Which of the crystals of three elements reaches the wanted band gap?

We calculate the band gap of 11 crystals of three elements one by one with GLLB-SC in GPAW until one reaches 0.980 eV within 0.090 eV. All structures have already been relaxed with rev-vdW-DF2, and we use them as they are.

For every candidate, the mean atomic mass is known in advance. The table lists it.

```
candidate,mean atomic mass (u)
ZnSnS2 (P-6m2),62.1
Ge2SeS (Cc),64.1
PbTiO3 (P4mm),60.6
Ga2PCl (P-6m2),51.5
WTeS (P6_3mc),114.5
PdBrCl (P2/c),73.9
Pb3P2O8 (R-3m),62.4
WMoO6 (P2_1/m),47.0
Ge2IN (Pmn2_1),71.5
In2PCl (P-6m2),74.0
B8AsN7 (Fmm2),16.2
```

Among crystals of three elements, a higher mean atomic mass mostly goes with a smaller band gap, according to earlier results. The search uses this to pick candidates.

The first candidate is WMoO6, and its band gap comes out at 2.723 eV. To bring the value down, we take In2PCl, a crystal with a higher mean atomic mass of 74.0 u. The result is 1.774 eV. The result is too high, so we move to a crystal with a higher mean atomic mass: WTeS, with 114.5 u. It gives 0.987 eV. This crystal meets the criterion, and the search closes.